For TiSiO4 (Cmmm), the maximum zone-centre phonon frequency without LO shift is to be brought to 944.8 cm⁻¹, within 1.0 cm⁻¹, by choosing the biaxial strain in the (010) plane. Calculations with rigid-ion Morse in LAMMPS at different settings settle the question. Here the available settings are 0, +0.5, +1 and +1.5 %, and results exist for no others.

The first run, at +1.5 %, gives 930.9 cm⁻¹.

We started at one end of the available settings, and the value there is too low. Only the settings on the opposite side can help, so the next run uses +0.5 % and yields 945.2 cm⁻¹.

This meets the target of 944.8 cm⁻¹ within the tolerance, which ends the search.

By interpolation between the runs, the exact target of 944.8 cm⁻¹ corresponds to about +0.528 %.